## Control of volume per atom in NiPt3 (Cu3Au type) by biaxial strain in the (001) plane

For NiPt3 (Cu3Au type), the biaxial strain in the (001) plane is varied until the calculated volume per atom equals 14.679 Å³ within 0.007 Å³. All runs use SevenNet-l3i5 in SevenNet. Only the following settings can be evaluated: -0.5, 0, +0.5 and +1 %.

The starting point is 0 %. The result there is 14.583 Å³.

The value so far is too low. Since stretching a crystal usually gives it more volume, the next run uses +1 %, which gives 14.675 Å³.

The result is close enough to the target, and the search stops after two runs.